Let me now determine at which pressure the lattice parameter a of IrSi (Pnma) equals 5.5486 Å to within 0.0020 Å. I calculate it with r2SCAN, running GPAW 26.7.0. My calculations are limited to the following settings: 0, 2.5, 5, 7.5 and 10 GPa.

The first run, at 5 GPa, gives 5.5257 Å. Since the value is too low and pressure usually shortens the lattice parameters, I shift to 0 GPa. The result there is 5.5486 Å. That is within the tolerance, so I stop here.